**Finding the strain along [100] under uniaxial stress that gives MgCd3Se4 (Amm2) a target volume per atom**

We want to find the strain along [100] under uniaxial stress at which MgCd3Se4 (Amm2) has a volume per atom of 27.96 Å³, to within 0.02 Å³, using r2SCAN in VASP. Only the settings -3, -1.5, 0, +1.5 and +3 % are available for runs, so the search is limited to these.

At 0 %, the first calculation yields 28.25 Å³.

Our current value is too high. Physics points the way here: stretching a crystal usually gives it more volume. Following that, we moved to −1.5 % and obtained 28.12 Å³.

The linear estimate from the last two runs is about −3.3 %. The closest setting we can use is −3 %, which yields 27.97 Å³.

This meets the tolerance, and the search is finished.